### Finding the pressure that gives AgInTe2 (I-42d) a chosen lattice parameter c

The aim is to find the pressure that brings the lattice parameter c of AgInTe2 (I-42d) to 12.73 Å, to within 0.01 Å. Calculations use r2SCAN in the unnamed plane-wave code. The available settings are 0, 0.5, 1, 1.5 and 2 GPa, and runs are limited to these.

At 2 GPa, the first result is 12.65 Å. The value so far is too low. Since pressure usually shortens the lattice parameters, the next run uses 1 GPa, which gives 12.74 Å.

Since this falls within the tolerance, no further run is needed. Between the runs, an interpolation puts exactly 12.73 Å at about 1.111 GPa.